Using VASP and PBE, we sought the biaxial strain in the (001) plane at which the volume per atom of HfVCN (P4/mmm) comes to 10.755 Å³, with a tolerance of 0.040 Å³. No setting other than -2, -1, 0, +1 and +2 % can be run.

Starting at +2 %, we obtain 11.120 Å³. The current value is too high. Stretching a crystal usually gives it more volume, so 0 % is the next choice, and it gives 10.756 Å³. That is within tolerance, so no further run is needed. The search took two runs.